**Searching crystals of three elements for a target bulk modulus**

Among 14 crystals of three elements, we want one whose bulk modulus is 54.3 GPa, within 6.0 GPa. The bulk modulus is calculated for each candidate in turn, with PBE in GPAW 26.7.0. For each candidate, the mean nearest-neighbour distance from earlier calculations is listed below.

\begin{tabular}{lrr}
\hline
candidate & structure & mean nearest-neighbour distance (Å) \\
\hline
RbPbI3 & cubic perovskite & 3.4570 \\
GaB2P3 & P3m1 & 2.0352 \\
TaNbSi2 & P4/mmm & 2.5742 \\
Sc2InN3 & P-3m1 & 2.2672 \\
Al3Sb2As & I-4m2 & 2.6041 \\
AlGaBi2 & P-4m2 & 2.7858 \\
Ca3SiO & Pm-3m & 2.5585 \\
GaTlTe2 & I4/mcm & 2.8767 \\
ZnCd2Te3 & I-4m2 & 2.7719 \\
TiWSi2 & P-6m2 & 2.5950 \\
SrGeO3 & cubic perovskite & 2.0896 \\
ScPtSb & half-Heusler & 2.7652 \\
Rb4SnS4 & P-43m & 2.8549 \\
Cs5RbCl6 & P2/m & 3.5728 \\
\hline
\end{tabular}

Among crystals of three elements, those with a larger mean nearest-neighbour distance mostly have a lower bulk modulus, judging by earlier results. That shapes which candidate we try. Our first run is on GaB2P3, which gives 115.5 GPa. Too high. Next is Ca3SiO, whose mean nearest-neighbour distance is larger at 2.5585 Å, and it gives 60.0 GPa. The search is done, since this crystal is the match. Total: two runs.